# Worked example: choosing among crystals that contain antimony by mean nearest-neighbour distance

In this exercise we search among 12 crystals that contain antimony for one whose mean nearest-neighbour distance is 2.58 Å within 0.02 Å. Each candidate is calculated in turn with PBE in VASP 6.6.1.

Before any calculation, the mean atomic mass of all candidates is known. It is listed below.

| candidate | mean atomic mass (u) |
|---|---|
| AlGa3Sb4 (P-4m2) | 90.40 |
| Ge2BiSb3Te8 (R3m) | 124.31 |
| LaGaPd2Sb (Pma2) | 108.65 |
| Al5GaSbP5 (Cm) | 40.11 |
| GeSb2Te4 (C2/m) | 118.08 |
| LiTlSnSb2 (P-4m2) | 114.71 |
| AlB2Sb3 (P3m1) | 68.98 |
| YSc2Sb3 (Immm) | 90.68 |
| Al2Ga2Sb3As (Fmm2) | 79.20 |
| CsNaCd8Sb6 (Pmmm) | 111.61 |
| GaIn5SbAs4P (Cm) | 91.35 |
| Al3BSb4 (Cm) | 72.35 |

For crystals that contain antimony, earlier results indicate that mean atomic mass and mean nearest-neighbour distance mostly rise together: those with a higher mean atomic mass tend to have a larger mean nearest-neighbour distance. We let this steer the search. The search opens with YSc2Sb3, whose mean nearest-neighbour distance is 2.96 Å. Since the result is too high, we choose AlB2Sb3, whose mean atomic mass of 68.98 u is lower. The calculation gives 2.37 Å. The straight line through the two latest results meets the target at a mean atomic mass of about 76.70 u. Among the remaining crystals Al2Ga2Sb3As, with 79.20 u, is closest, and its result is 2.58 Å. This is the crystal we were looking for, and it took three runs to find it.